# Finding the pressure that gives TiH2 (I4/mmm) a chosen density

For TiH2 (I4/mmm), we need the pressure at which its density comes to 4.171 g/cm³ within 0.010 g/cm³. We find it with LDA runs in SIESTA 5.4.2. Only the settings 0, 3, 6, 9 and 12 GPa are available for runs.

At 9 GPa, the first result is 4.279 g/cm³. It is known that pressure raises the density. As the current value is too high, the search moves to 3 GPa and obtains 4.139 g/cm³. Next comes 6 GPa, between 3 GPa and 9 GPa, where the target lies. It gives 4.212 g/cm³. Since 4.171 g/cm³ falls between the results for the neighbouring settings 3 GPa and 6 GPa, and neither is within the tolerance, the search stops here. The nearer result is that of 3 GPa, 4.139 g/cm³. A straight line between the two reaches the target at roughly 4.3 GPa.